The question is which of 13 crystals of space group P-42m has a maximum zone-centre phonon frequency without LO shift of 202 cm⁻¹, within 20 cm⁻¹. The maximum zone-centre phonon frequency without LO shift is calculated for one candidate at a time with PET-OMat-S in UPET. For every candidate, the known mean atomic mass is given in the following table.

\begin{tabular}{lr}
\hline
candidate & mean atomic mass (u) \\
\hline
ScAlGa2N4 & 33 \\
Mg2CdCu3As4 & 65 \\
Zn4Te2SeS & 78 \\
MgCdCu4Sn2S8 & 55 \\
Al2GaInN4 & 37 \\
Cd3Cu3P4 & 65 \\
AlGa2BN4 & 29 \\
ScGaB2N4 & 24 \\
ZnGa6SiN8 & 39 \\
Co8GeN & 56 \\
Mg3Cd3Sb4 & 90 \\
Hg4Te2SeS & 146 \\
MgZn5P4 & 48 \\
\hline
\end{tabular}

Among crystals of space group P-42m, a higher mean atomic mass has mostly gone with a lower maximum zone-centre phonon frequency without LO shift in earlier results. The choice of candidates follows this trend.

The search opens with MgCdCu4Sn2S8, which gives 353 cm⁻¹. This is too high, so a crystal with a higher mean atomic mass is next: Mg2CdCu3As4, with 65 u. It gives 256 cm⁻¹. Since the result is above the target, the next candidate has a higher mean atomic mass. The choice is Zn4Te2SeS (78 u), which gives 246 cm⁻¹. According to a straight line through the last two points, a mean atomic mass of about 135 u should meet the target. The closest remaining choice, Hg4Te2SeS at 146 u, gives 202 cm⁻¹. This meets the target: Hg4Te2SeS gives 202 cm⁻¹, after four runs in all.